Calculations with Tersoff in LAMMPS 22 Jul 2025 are used to determine the biaxial strain in the (001) plane at which Si11Ge (P-4m2) has a density of 2.548 g/cm³, to within 0.004 g/cm³. No settings other than 0, +1.2, +2.4 and +3.6 % were considered in the runs.

We begin at +1.2 %, where the calculation yields 2.579 g/cm³.

The current value is too high, and the physics offers a clear guide here: stretching a crystal usually lowers its density. Following this, the search turns to +2.4 %, where the value is 2.551 g/cm³.

With the result now inside the tolerance, the search ends. It required two runs in all.